I looked for the pressure that brings the volume per atom of Ti8C5 (R-3m) to 12.30 Å³, within 0.06 Å³, using PBE in VASP and trying one setting after another. The settings open to us are 0, 4, 8, 12 and 16 GPa, and no other values can be run.

The first setting was 0 GPa, with a result of 12.43 Å³. The value so far was too high, and since pressure lowers the volume per atom, the next setting had to lie on the side that corrects this. I chose 4 GPa, which gave 12.15 Å³. No setting reached the target in the end. 0 GPa and 4 GPa are neighbours among the available settings, and 12.30 Å³ lies between their results, yet neither result falls within the tolerance. The closer of the two is 0 GPa, with 12.43 Å³, and a straight line between them reaches the target at about 1.9 GPa.